At which biaxial strain in the (001) plane does the minimum direct gap of HfTi3O8 (Cm) reach 2.52 eV, within 0.01 eV? Calculations with PBEsol in CP2K answer this. Before these calculations, the structures were relaxed with r2SCAN. Calculations can be done at -2, -1, 0, +1 and +2 % and at no other setting.

A first calculation at 0 % yields 2.54 eV. The value is too high. Since a single run does not show the direction, a second one follows at −2 % and gives 2.62 eV. The direction of the last step was wrong. A run on the other side, at +2 %, gives 2.50 eV. The last two runs, joined by a straight line, point to about +1.3 %. At +1 %, the nearest setting available, the result is 2.52 eV. This agrees with 2.52 eV to within the tolerance, and the search is complete.